At which share of S replaced by Te does the formation energy of MgCdS2 (Cm) reach −0.90 eV/atom, within 0.02 eV/atom? We answer this with HSE06 calculations in the unnamed plane-wave code. Calculations exist for 0, 25, 50, 75 and 100 % and for no other settings.

Starting at 25 % yields −1.05 eV/atom.

That is too low. We need a second point to see the trend and choose 50 %. The result is −0.99 eV/atom.

The change was in the right direction but too small. A run further on, at 75 %, gives −0.90 eV/atom.

The value is close enough. The search ends after three runs.